The question was which of 10 crystals of three elements has a cohesive energy of 3.3 eV/atom, within 0.1 eV/atom. We calculated the cohesive energy for one candidate at a time with RPA@HF in VASP. The structures used here had been relaxed beforehand with r2SCAN.

We used the known mean atomic mass of the candidates, listed here.

```
candidate	mean atomic mass (u)
LiAlO2 (P4_12_12)	16
SrMg2O3 (Immm)	31
CaMgC4 (Cmmm)	19
MgBeC4 (Cmmm)	14
GaAgO2 (P3m1)	52
Ca2CdO3 (P-3m1)	40
SnSeS (I2_12_12_1)	77
GaAlN2 (Pmc2_1)	31
Al3InAs4 (Amm2)	62
LiAlO2 (R-3m)	16
```

Among crystals of three elements, a higher mean atomic mass had mostly gone with a lower cohesive energy in earlier results, and we chose candidates accordingly. A first calculation for Ca2CdO3 gave 4.4 eV/atom. This was too high, so a crystal with a higher mean atomic mass came next: Al3InAs4, whose mean atomic mass is 62 u. It gave 3.3 eV/atom. So this was the crystal in question, found after two runs.